### A target electron affinity among films that contain oxygen

Which of 12 films that contain oxygen has an electron affinity of 4.059 eV, within 0.100 eV? We compute the electron affinity one candidate at a time with MS2 in GPAW. The geometries come from an earlier PBEsol relaxation.

From earlier calculations, the candidates have the following band gaps:

| candidate | crystal structure | film | band gap (eV) |
|---|---|---|---|
| TiO2(001) | – | 7 Å, O at the surface | 1.925 |
| ZrTiO4(100) | C2/m | 12.1 Å | 3.472 |
| Sc2O3(100) | C2/m | 11.3 Å | 4.223 |
| TiGeO4(001) | I4_1/a | 10.2 Å | 2.953 |
| In2O3(0001) | R-3c | 9.7 Å | 1.677 |
| Ti3Se2O4(001) | – | 7 Å, Se at the surface | 0.871 |
| AlGaO3(10-11) | R-3 | 8.1 Å | 3.122 |
| Ti3S2O4(001) | – | 7 Å, S at the surface | 1.369 |
| Al2Ga2GeO8(001) | C2/m | 15.2 Å | 1.779 |
| LaCuTeO(100) | P4/nmm | 8.3 Å | 1.198 |
| SiO2(100) | rutile | 10.5 Å | 5.262 |
| ZnO(100) | P4_2/mnm | 11.0 Å | 0.987 |

The choice is guided by earlier results for films that contain oxygen: where the band gap is larger, the electron affinity is mostly smaller.

Starting with In2O3(0001), the electron affinity comes out as 4.920 eV.

Too high. Next is TiGeO4(001), with the larger band gap of 2.953 eV, giving 4.471 eV.

A linear estimate from the last two results points to a band gap near 4.124 eV, so we take Sc2O3(100) (4.223 eV), the nearest remaining, and get 2.384 eV.

From a straight line through the last two points, the band gap should be near 3.204 eV. We choose AlGaO3(10-11), with 3.122 eV, and obtain 4.295 eV.

A straight line through the last two results puts the target at a band gap of about 3.258 eV. Closest among those left is ZrTiO4(100) (3.472 eV), which gives 4.014 eV.

That matches 4.059 eV within tolerance, and this crystal is the one looked for, found after five runs.